Objective: the biaxial strain in the (0001) plane at which Ru2BiAsO6 (R3) has a density of 8.403 g/cm³, to within 0.007 g/cm³. Method: PBEsol as implemented in VASP. Calculations are available only at the following settings: -1, -0.5, 0, +0.5 and +1 %.

An initial run at 0 % gives 8.371 g/cm³. It is known that stretching a crystal usually lowers its density. As the value so far is too low, the search moves to -1 %, which gives 8.426 g/cm³. A linear fit to the two most recent results places the target near -0.58 %. At -0.5 %, the nearest setting available, the result is 8.400 g/cm³. As this is within tolerance of the target value, no further runs are needed.